## A search among films that contain selenium for a prescribed ionisation energy

This search examines 11 films that contain selenium for an ionisation energy of 5.28 eV, with a tolerance of 0.03 eV. Each candidate is calculated individually with PBE, using VASP.

The candidates and their band gap, as known from earlier calculations, are given in the table below.

```
candidate          crystal structure                    film  band gap (eV)
Pb6SeS5(10-10)                 P-3m1                  11.1 Å            0.9
PbSe(110)                  rock salt                  15.4 Å            0.3
InCuSe2(110)                   I-42d                   4.1 Å            1.2
Zn5TeSe4(100)                  I-4m2                   6.2 Å            1.5
Al2SeS(100)                   Pmn2_1                  11.2 Å            1.2
Zn3Se2S(11-20)                  P3m1                   6.0 Å            2.1
Hg5Te2Se2S(11-20)                R3m                   9.0 Å            0.7
InAuTeSe(11-20)                  R3m                   4.5 Å            1.9
Ge2SnTe2Se(11-20)               P3m1                   8.5 Å            0.7
Cd5Te2Se2S(11-20)                R3m                   6.7 Å            1.4
SiSnSeO3(100)                      –  9 Å, Se at the surface            0.5
```

Among films that contain selenium, a larger band gap has in earlier results mostly gone with a higher ionisation energy, and the selection is guided accordingly.

Cd5Te2Se2S(11-20) is calculated first. Its ionisation energy is 5.54 eV.

Since the result is too high, the search moves to a smaller band gap. The candidate Pb6SeS5(10-10), whose band gap is 0.9 eV, gives 4.87 eV.

Since the result is too low, the search moves to a larger band gap. The candidate InCuSe2(110), whose band gap is 1.2 eV, gives 5.27 eV.

The search among the crystals is therefore complete, with this crystal meeting the target of 5.28 eV.